At which pressure does the c-axis lattice thermal conductivity at 300 K of LiGeBO4 (I-4) reach 19.7 W/(m K), give or take 0.2 W/(m K)? Calculations with PET-OMAD-S in UPET 0.3.1 can answer that. Results can be obtained for 0, 1.5, 3 and 6 GPa and nothing in between.

A first calculation at 6 GPa yields 21.2 W/(m K). The opening run sat at one end of the range of settings, and its value was too high. With only one direction left to explore, we move to 1.5 GPa, which produces 18.3 W/(m K).

Drawing a straight line through the last two results puts the target near 3.7 GPa. We take 3 GPa, the closest setting on offer, and get 19.6 W/(m K). This is close enough to the target of 19.7 W/(m K), and the search stops.